**Finding the biaxial strain in the (001) plane at which In2Cd3GeO8 (Cm) reaches a given band gap**

At which biaxial strain in the (001) plane does the band gap of In2Cd3GeO8 (Cm) reach 0.390 eV, within 0.005 eV? PBEsol calculations in GPAW 26.7.0 answer this. Calculations are available only at the following settings: -1.5, -1, -0.5 and 0 %.

At −1 %, the first run yields 0.357 eV. A second run is needed to find the direction, since the value is too low. At −1.5 % it gives 0.392 eV. With this value inside the tolerance, the search is complete after two runs.